Task: find the pressure at which the minimum direct gap of SrGeO3 (cubic perovskite) reaches 1.958 eV, within 0.050 eV. Calculations use MS2 in VASP. The calculations cover 0, 5, 10 and 15 GPa. No other settings are available.

First run, at 0 GPa: 0.993 eV. Run one was made at an extreme setting and came out too low. That leaves settings on one side only. 10 GPa is next, with a result of 1.653 eV.

A straight line through the last two runs reaches the target at about 14.6 GPa. The nearest available setting is 15 GPa. It gives 1.945 eV. This falls within the tolerance, and the search is done.